The task is to find, among 13 sheets that contain tellurium, a crystal whose electron affinity is 3.68 eV, with a tolerance of 0.05 eV. Each candidate is calculated in turn using HSE06 in VASP 6.6.1. The crystal structures had been relaxed beforehand with another method, rev-vdW-DF2. The following table shows the band gap of the candidates, as found in earlier calculations.

```
candidate                     form  band gap (eV)
PbSb2Te4              single layer           1.17
Ge4Te2SeS                 2 layers           1.02
WTe2                      2 layers           1.46
GeTe                  single layer           0.53
FeTe2C2N2             single layer           2.33
VTe2                  single layer           0.64
MoTe2      turned 180°, Te over Mo           1.44
Sn2TeSe               single layer           0.68
Sb2Te2Se                  2 layers           0.49
Ge2TeSe               single layer           0.91
ZnBi2Te4                  2 layers           0.68
Pb2TeSe               single layer           1.34
Sb4Te3Se3                 2 layers           0.57
```

Since earlier results for sheets that contain tellurium show the electron affinity mostly to be smaller when the band gap is larger, the candidates are chosen with this in mind.

For the first candidate, FeTe2C2N2, the electron affinity comes out at 2.72 eV. Since the value falls short of the target, the next candidate should have a smaller band gap. This is WTe2, at 1.46 eV, which yields 3.51 eV. Assuming a straight line through the last two results gives an estimated band gap of 1.27 eV. Of the candidates still open, Pb2TeSe, with 1.34 eV, is closest. It gives 3.29 eV. With Pb2TeSe the value moved in the wrong direction, which shows that band gap does not decide everything. The search continues. As the result lies below the target, the next choice is Ge4Te2SeS, with a smaller band gap of 1.02 eV. It gives 3.64 eV. The result fits the target, so this is the crystal in question. In all, four runs were made.